Goal: among 9 crystals of space group P6_3mc, find one with an elastic constant C44 of 7.19 GPa, within 1.00 GPa. Elastic constant C44 is calculated one candidate at a time with PBE+D3(BJ) in the unnamed plane-wave code.

Earlier calculations supply formation energy for all candidates, listed below.

\begin{tabular}{lr}
\hline
candidate & formation energy (eV/atom) \\
\hline
WPI & 0.007 \\
TiTeS & -0.966 \\
GaSe & -0.560 \\
GaInSe2 & -0.493 \\
MoTeS & -0.599 \\
GaInS2 & -0.634 \\
GaInTe2 & -0.268 \\
MoPI & -0.147 \\
GaTe & -0.307 \\
\hline
\end{tabular}

Earlier results on crystals of space group P6_3mc show a trend: where formation energy is higher, elastic constant C44 is mostly higher. Candidates are chosen with this in mind.

1. Run 1, GaInSe2: 8.80 GPa.
2. This is too high, so a crystal with a lower formation energy comes next: GaSe, whose formation energy is −0.560 eV/atom. It gives 9.60 GPa.
3. Against expectation, GaSe lands further from the target. So formation energy is not the only factor. Result too high. Next candidate GaInS2, formation energy −0.634 eV/atom, lower than before. Result 9.69 GPa.
4. The result for GaInS2 moved away from the target, against the rule of thumb. Formation energy is not all that counts. Result too high. Next candidate TiTeS, formation energy −0.966 eV/atom, lower than before. Result 7.47 GPa.

Result for TiTeS, 7.47 GPa, satisfies the target of 7.19 GPa after four runs.